## Setting the band gap of PbO (P4/nmm) by way of the biaxial strain in the (001) plane

At which biaxial strain in the (001) plane does the band gap of PbO (P4/nmm) reach 1.41 eV, within 0.01 eV? Calculations with vdW-DF-cx in Quantum ESPRESSO 7.5 should answer this. All structures had been relaxed with rev-vdW-DF2 before these calculations. Keep in mind that runs are restricted to 0, +0.75, +1.5 and +2.25 %.

The first run, at 0 %, gives 1.30 eV. Too low on the first run, at the edge of the range. Only one direction is left to search. With +1.5 %, the result is 1.38 eV.

A straight line through the last two runs reaches the target at about +2.06 %. The nearest available setting is +2.25 %, which gives 1.42 eV. Good enough. The search is finished.